Selecting from crystals that contain indium by effective hole mass

Which of 13 crystals that contain indium has an effective hole mass of 0.24 mₑ, to within 0.05 mₑ? We calculate the effective hole mass with PBE+D3(BJ) in CP2K, one candidate at a time. The geometries used here come from an earlier relaxation with r2SCAN. From earlier calculations, the candidates have these values of band gap:

```
candidate      structure  band gap (eV)
MgAlInO4            Imma           2.67
Al2In3Sb5             C2           0.35
GaIn2AsP2             Cm           0.39
NaSrIn3P4          P-43m           0.31
AlGaInSb3             Cc           0.35
InBr3               R-3c           1.17
AlGaInAsP2            Cm           0.98
AlGa2In3As2P4         Cm           0.68
In2Ge2O7           Fd-3m           1.36
LiInSe2            I-42d           1.63
Al3Ga2InAs2P4         Cm           1.50
LiInS2             I-42d           2.21
LiInTe2            I-42d           1.39
```

In earlier results for crystals that contain indium, candidates with a larger band gap have mostly had a larger effective hole mass, which points the search in a useful direction.

We start with In2Ge2O7, whose effective hole mass comes out as 1.77 mₑ. Too high. The next candidate, NaSrIn3P4, has a smaller band gap (0.31 eV) and gives 0.16 mₑ. Since this falls short, we choose a candidate with a larger band gap, namely Al2In3Sb5 (0.35 eV). Its result is 0.06 mₑ. This is a step in the wrong direction: Al2In3Sb5 departs from the target despite the rule of thumb. So the band gap does not decide everything, and we carry on. To bring the value up, we pick AlGa2In3As2P4, whose band gap of 0.68 eV is larger. This yields 0.14 mₑ. The linear estimate from the last two results places the target near a band gap of 1.09 eV. The closest remaining candidate is InBr3, at 1.17 eV, which yields 0.66 mₑ. From a straight line through the last two results, the target should lie at a band gap of about 0.77 eV. Among the remaining crystals, AlGaInAsP2 is closest with 0.98 eV. Its result is 0.19 mₑ. This result is within the tolerance of the target value, so the search stops, having needed six runs.